The aim is to find, among 11 crystals that contain hafnium, one with a formation energy of -2.4733 eV/atom (tolerance 0.0700 eV/atom). Each candidate is calculated in turn with PBE in Quantum ESPRESSO.

The mean atomic mass of each candidate is already known:

\begin{tabular}{lr}
\hline
candidate & mean atomic mass (u) \\
\hline
Hf3O8 (Cmmm) & 60.3 \\
HfSi2Ge3 (P3m1) & 75.4 \\
HfSnO4 (P2\_1/m) & 60.2 \\
HfTaO4 (P2\_1/c) & 70.6 \\
Li6Hf2O7 (C2/c) & 34.0 \\
ZrHfGe2O8 (Pm) & 45.2 \\
HfTi3MoN5 (R3m) & 48.8 \\
HfSi (Pnma) & 103.3 \\
Hf2VMoN4 (P4mm) & 70.0 \\
Li2HfWO6 (C2) & 47.2 \\
ZrHf2NbPb4O12 (I4/mmm) & 78.1 \\
\hline
\end{tabular}

Among crystals that contain hafnium, a higher mean atomic mass has mostly gone with a higher formation energy in earlier results, so the search uses that.

Starting with HfSi2Ge3, the formation energy comes out as 0.2259 eV/atom.

Above target, so the next candidate has a lower mean atomic mass: Li6Hf2O7 at 34.0 u. It gives -2.6454 eV/atom.

That is below target. Next is ZrHfGe2O8, with a higher mean atomic mass of 45.2 u. Result: -2.4621 eV/atom.

That is close enough to -2.4733 eV/atom to be within the tolerance, so this crystal is the one sought.